Calculations with PBEsol in SIESTA 5.4.2 are used to determine the biaxial strain in the (100) plane at which the mean nearest-neighbour distance of YScInN3 (I4mm) comes to 2.248 Å, within a tolerance of 0.002 Å. The calculations, however, can only be carried out at -3, -2, -1 and 0 %, and at no other settings.

A first calculation at 0 % returns 2.264 Å. The result up to this point is too high. It is known that stretching a crystal usually moves its atoms apart, so the setting has to be shifted accordingly, and with -2 % the calculation gives 2.233 Å.

The linear estimate based on the two most recent runs is about -1.0 %. Since -1 % is the nearest setting available, we calculate there and find 2.249 Å. The result is close enough to the target value of 2.248 Å to fall within the tolerance, and the search is complete after three runs.

The following table brings together all of these runs and keeps them in the order in which they were made.

| strain (%) | mean nearest-neighbour distance (Å) |
|---|---|
| 0 | 2.264 |
| -2 | 2.233 |
| -1 | 2.249 |